This memo reports a search for the biaxial strain in the (10-10) plane at which MgTe (wurtzite) has a density of 3.68 g/cm³, to within 0.01 g/cm³. All runs use PBE in VASP. Only the following settings can be checked: -3, -1.5, 0, +1.5 and +3 %.

At 0 %, the starting point, the result is 3.66 g/cm³.

Current result: too low. It is known that stretching a crystal usually lowers its density. That points to -1.5 %, which gives 3.72 g/cm³. Since the results for -1.5 % and 0 % enclose the target of 3.68 g/cm³ and both lie outside the tolerance, no available setting works. Of the two, 0 % is closer, giving 3.66 g/cm³. A straight line between them meets the target near -0.5 %.